At which pressure does the mean nearest-neighbour distance of AlGaBN3 (P3m1) reach 1.719 Å, within 0.001 Å? Calculations with PBEsol in ABINIT answer this. Calculations can be done at 0, 2.5, 5, 7.5 and 10 GPa and at no other setting.

The first run, at 0 GPa, gives 1.735 Å. It is known that pressure usually brings the atoms closer together. With the current value too high, the search continues at 5 GPa, which yields 1.724 Å. A straight line through the last two runs reaches the target at about 7.3 GPa. The nearest setting available is 7.5 GPa, which gives 1.719 Å. This agrees with 1.719 Å to within the tolerance, and the search is complete.